We want the pressure at which K2AgSbBr6 (Fm-3m) has a volume per atom of 33.38 Å³, give or take 0.20 Å³. To find it we run PBEsol calculations with GPAW. We're limited here, because the only settings available for a run are 0, 1, 2, 3 and 4 GPa.

Our opening run at 3 GPa yields 30.58 Å³. The value so far is too low, and since pressure lowers the volume per atom, the next setting to try is 1 GPa, which gives 32.26 Å³. From the last two runs, a straight line suggests about -0.3 GPa. So 0 GPa is next, being the nearest we have, and it comes out at 33.35 Å³. So we have hit the target of 33.38 Å³ within the tolerance, and it took three runs in total.